Among 8 crystals with the wurtzite structure, the aim is to find one with a lattice parameter c of 7.80 Å, within 0.09 Å. The lattice parameter c is calculated with RPBE in VASP 6.6.1, one candidate at a time.

The candidates and their known mean atomic masses are listed below.

| candidate | mean atomic mass (u) |
|---|---|
| SiC | 20.05 |
| MgO | 20.15 |
| BeO | 12.51 |
| GaAs | 72.32 |
| GaSb | 95.74 |
| NbN | 53.46 |
| GaN | 41.87 |
| InSb | 118.29 |

Earlier work on crystals with the wurtzite structure links the mean atomic mass to the lattice parameter c. Where the mean atomic mass is higher, the lattice parameter c is mostly larger as well. This guides the selection. BeO is calculated first. The result is 4.44 Å. The target lies above this value. The next crystal should have a higher mean atomic mass, and InSb, at 118.29 u, is chosen. Its result is 7.79 Å. It meets the target of 7.80 Å within the tolerance. The search ends after two runs.